# Finding the biaxial strain in the (0001) plane that gives AlGaInP3 (P3m1) a chosen volume per atom

For AlGaInP3 (P3m1), we look for the biaxial strain in the (0001) plane at which the volume per atom equals 23.418 Å³ within 0.050 Å³. Each run uses GFN1-xTB in tblite. The setting must come from the list 0, +1, +2 and +3 %, as these are the only values at which a run is possible.

We start the search at 0 %, which gives 23.103 Å³. So far the value is too low. Given that stretching a crystal usually gives it more volume, the search turns to +1 %, where the calculation yields 23.420 Å³. This lies within the tolerance, and the search ends after two runs.